At which biaxial strain in the (010) plane does the volume per atom of InSe (C2/m) come to 26.431 Å³, within 0.040 Å³? We answer this with calculations using PBE+D3(BJ) in VASP. The setup permits runs at 0, +0.75, +1.5 and +2.25 %. No intermediate or further settings enter the calculation.

We start at +2.25 % and obtain 26.713 Å³. The current value is too high. Since stretching a crystal usually gives it more volume, the search moves to +0.75 %, which gives 26.167 Å³. The last two runs define a line that meets the target at roughly +1.48 %. We take the nearest setting, +1.5 %, and get 26.437 Å³. With this result inside the tolerance around the target of 26.431 Å³, the search concludes after three runs.